**Finding a crystal with a chosen volume per atom among crystals of space group P4_2/mnm**

Target: volume per atom of 8.25 Å³ ± 0.80 Å³ among 13 crystals of space group P4_2/mnm. Candidates are calculated one by one with LDA in GPAW 26.7.0. Already available for all candidates is the mean atomic mass:

```
candidate	mean atomic mass (u)
AlAs	51
SiO2	20
MgO	20
Ga3Ru	78
AlSb	74
GaSb	96
BaO	77
TiO2	27
HfO2	70
GaN	42
ZnSe	72
AlN	20
AlP	29
```

The choice of candidates follows a trend seen earlier for crystals of space group P4_2/mnm. Those with a higher mean atomic mass mostly have a larger volume per atom.

The search starts at GaSb, which gives a volume per atom of 29.20 Å³. To bring the value down, SiO2 is chosen for its lower mean atomic mass (20 u). Result: 7.77 Å³. This crystal is the one that was looked for, and the search ends.